To find which of 8 crystals of space group R-3m that contain sulfur came to a density of 4.24 g/cm³, within 0.10 g/cm³, candidates were calculated singly in VASP with PBE. The candidates are listed below with their known mean atomic mass.

```
candidate   mean atomic mass (u)
ZrSn3S8                     58.7
TaBiS2                     113.5
Pb7Se3S4                   129.7
Sn2TeS3                     76.9
EuZnS2                      70.4
ScIn3Fe2S8                  54.1
ZnHgS2                      82.5
InAgS2                      71.7
```

In earlier results for crystals of space group R-3m that contain sulfur, those with a higher mean atomic mass tended to have a higher density. Candidates were chosen with this in mind.

The first candidate was TaBiS2, whose density came out as 9.21 g/cm³. A candidate with a lower mean atomic mass was needed because the result was too high. ScIn3Fe2S8, with 54.1 u, gave 4.19 g/cm³. This crystal matched the target of 4.24 g/cm³, and the search was ended after two runs.